Goal: the strain along [010] under uniaxial stress at which AlGa2N3 (Cmc2_1) has a mean nearest-neighbour distance of 1.921 Å, within 0.001 Å. Calculations with WC in SIESTA 5.4.2. Runs are possible only at 0, +1.2, +2.4 and +3.6 %.

First run at 0 %: 1.914 Å. The value is too low. Since stretching a crystal usually moves its atoms apart, the next setting is +1.2 %, which gives 1.918 Å. A straight line through the last two results points to about +2.1 %. +2.4 % is the nearest setting and gives 1.921 Å. The target of 1.921 Å is met within tolerance, so the search stops here.

The runs are collected in the table below, earliest first.

| strain (%) | mean nearest-neighbour distance (Å) |
|---|---|
| 0 | 1.914 |
| 1.2 | 1.918 |
| 2.4 | 1.921 |